## Pb4SeS3 (R-3m): setting the volume per atom through the choice of strain along [0001] under uniaxial stress

The aim was a volume per atom of 26.087 Å³ for Pb4SeS3 (R-3m), to within 0.010 Å³, by adjusting the strain along [0001] under uniaxial stress. The calculations used PBEsol in VASP. The available settings are limited to -2.4, -1.6, -0.8 and 0 %, so the answer has to be taken from among these.

At -0.8 %, the calculation gives 26.188 Å³. At this point the result is too high. It is known that stretching a crystal usually gives it more volume, so the search moves to -1.6 %. This gives 26.124 Å³. Drawing a straight line through the two most recent points puts the target near -2.06 %, so the next run is at -2.4 %, the closest setting available, and it yields 26.059 Å³. The target of 26.087 Å³ falls between the results obtained at the neighbouring settings -2.4 % and -1.6 %. Neither is within the tolerance, so no setting is found. The closest result is the one for -2.4 %, namely 26.059 Å³. A linear estimate between the two points gives about -2.06 %.